A search was undertaken among 10 crystals of space group Pm that contain arsenic for a bulk modulus of 61 GPa, within 1 GPa. Candidates are treated individually, with PET-OMAD-S in UPET.

The table below records the mean nearest-neighbour distance of the candidates, taken from earlier calculations.

```
candidate      mean nearest-neighbour distance (Å)
AlGaIn6Sb4As4                               2.6315
Nb2SbAsO10                                  1.8860
GaIn3As3N                                   2.3180
Al2Ga2InAs3P2                               2.4159
GaInAsP                                     2.4354
Al8Sb3As2P3                                 2.4379
Al3InAs4                                    2.4736
AlIn5As3P3                                  2.5170
AlIn7Sb3As2P3                               2.5616
Al2Ga2SbAs3                                 2.4794
```

Earlier results for crystals of space group Pm that contain arsenic show that those with a larger mean nearest-neighbour distance mostly have a lower bulk modulus, and this guides the choice of candidates. The search started from AlIn7Sb3As2P3, for which the calculated bulk modulus is 53 GPa. Because the result is too low, a candidate with a smaller mean nearest-neighbour distance followed, namely Al2Ga2InAs3P2 with 2.4159 Å. The calculated value is 68 GPa. From a linear estimate through the last two points, a mean nearest-neighbour distance of about 2.4839 Å is expected to meet the target. Al2Ga2SbAs3, with 2.4794 Å, lies closest, and it gave 61 GPa. The result matches the target of 61 GPa, so this is the crystal that was looked for.